### Finding the pressure that gives Co2Ir (CdI2 type) a chosen lattice parameter c

MACE-MPA-0 calculations in MACE are used to find the pressure at which the lattice parameter c of Co2Ir (CdI2 type) equals 6.159 Å to within 0.007 Å. Runs are available at 0, 5, 10 and 20 GPa and at no other settings.

A first calculation at 0 GPa returns 6.203 Å. The value obtained so far is too high. Since pressure usually shortens the lattice parameters, the next run uses 10 GPa, which gives 6.120 Å. Drawing a straight line through the last two points puts the target near 5.3 GPa. We run the closest available setting, 5 GPa, and obtain 6.159 Å. With this result inside the tolerance, we stop after three runs.